Selecting a crystal from crystals of space group Pmmm by its maximum zone-centre phonon frequency without LO shift

Which of 13 crystals of space group Pmmm has a maximum zone-centre phonon frequency without LO shift of 418.4 cm⁻¹, within 30.0 cm⁻¹? We calculate the maximum zone-centre phonon frequency without LO shift one candidate at a time with PET-MAD-S 1.6 in UPET. Values of the mean nearest-neighbour distance from earlier calculations are available for all candidates and appear in the table that follows.

```
candidate   mean nearest-neighbour distance (Å)
TaVW2                                    2.7368
HfTaW2Si4                                2.5326
MgAl3B8                                  1.9363
CsPbIBr2                                 3.2394
CsPbICl2                                 3.1361
Ag3Pt                                    2.8392
Hf2TaNbSi4                               2.6357
Nb2AlCu                                  2.7353
ZrHfTa2Si4                               2.6095
Zr3GeO8                                  2.0191
CsKCa2As2                                3.1630
Ta2NbAl12W                               2.6989
CsPbIF2                                  2.8250
```

For crystals of space group Pmmm, earlier results indicate that the maximum zone-centre phonon frequency without LO shift is mostly lower where the mean nearest-neighbour distance is larger, and the search made use of this. The search starts with CsPbIF2, for which the maximum zone-centre phonon frequency without LO shift is 276.7 cm⁻¹. Since the result lies below the target, we turn to a crystal with a smaller mean nearest-neighbour distance, namely ZrHfTa2Si4 (2.6095 Å), which yields 371.4 cm⁻¹. Following a linear estimate of about 2.5025 Å for the mean nearest-neighbour distance, we choose HfTaW2Si4, the closest remaining candidate at 2.5326 Å, and obtain 408.2 cm⁻¹. The search thus ends with this crystal as the one that was sought.